This section determines, by r2SCAN+D3(BJ) calculations in the unnamed code, the biaxial strain in the (100) plane that brings the volume per atom of SiH9C3Cl (P2_1/m) to 10.830 Å³ within 0.030 Å³. Calculations are available only at the following settings: 0, +1, +2 and +3 %.

The first run, at +1 %, gives 11.020 Å³. Present result: too high. Relevant relation: stretching a crystal usually gives it more volume. Next setting: 0 %. Result at 0 %: 10.845 Å³. With this result the target of 10.830 Å³ is reached within the tolerance, and the search stops.